Among 13 crystals with the Heusler structure, which has a volume per atom of 14.850 Å³? We accept a deviation of 0.500 Å³. The volume per atom comes from PBE calculations in VASP 6.6.1, one candidate at a time. The mean atomic mass is already known for each candidate.

| candidate | mean atomic mass (u) |
|---|---|
| Li2LaAl | 44.9 |
| ZrCu2Hg | 104.7 |
| LiAl2Ir | 63.3 |
| AlNi2Ge | 54.2 |
| RbKAu2 | 129.6 |
| TiZn2Pd | 71.3 |
| Y2CuAu | 109.6 |
| Mg2AgAu | 88.4 |
| LiSmHg2 | 139.6 |
| MnNi2Sn | 72.8 |
| Zr2HfZn | 106.6 |
| VNi2Sb | 72.5 |
| MnFe2Ge | 59.8 |

Earlier results for crystals with the Heusler structure link the two properties: a higher mean atomic mass usually means a larger volume per atom. We use this to choose. First comes Zr2HfZn, with a result of 20.421 Å³. That is too high. So we take a crystal with a lower mean atomic mass: Mg2AgAu, at 88.4 u. It gives 18.139 Å³. Assuming a straight line through the last two results, the target lies at a mean atomic mass of about 62.2 u. We pick LiAl2Ir, whose mean atomic mass of 63.3 u is closest, and get 13.772 Å³. The last two results, joined by a straight line, point to a mean atomic mass of about 69.5 u. Nearest among the remaining crystals is TiZn2Pd, with 71.3 u. Its result is 14.784 Å³. This crystal fits. No further candidate is needed.